Which of these 10 crystals of two elements has an electronic permittivity of 6.95, to within 0.20? To find out, we calculate the electronic permittivity for one candidate at a time, using LDA in Quantum ESPRESSO. The table below lists the minimum direct gap of each candidate, known from earlier calculations.

| candidate | structure | minimum direct gap (eV) |
|---|---|---|
| SnO2 | I4_1/amd | 2.06 |
| MgTe | zinc blende | 2.38 |
| PbF2 | fluorite | 4.42 |
| GaN | zinc blende | 1.94 |
| BeO | rock salt | 9.12 |
| BN | wurtzite | 8.34 |
| BeSe | NiAs type | 2.42 |
| CaF2 | fluorite | 7.63 |
| HfO2 | P4_2/mnm | 3.97 |
| LiF | rock salt | 9.77 |

When we choose among the candidates, a pattern from earlier results helps. In crystals of two elements, those with a larger minimum direct gap mostly have a lower electronic permittivity.

The first candidate is CaF2. Its electronic permittivity comes out as 2.36. Too low, so next comes BeSe with a smaller minimum direct gap of 2.42 eV, giving 11.90. If we draw a straight line through the last two results, it reaches the target at a minimum direct gap of roughly 5.12 eV. The closest remaining candidate is PbF2 (4.42 eV), which gives 3.46. Joining the last two results with a straight line points to a minimum direct gap near 3.59 eV. We choose HfO2, whose minimum direct gap of 3.97 eV is closest, and get 4.65. The search has now run its course without finding the crystal it was looking for. Based on the results and the rule we followed, the minimum direct gap of that crystal should lie between 2.42 eV and 3.97 eV. The remaining candidates all lie outside this range. For reference, the closest result was that of HfO2, at 4.65.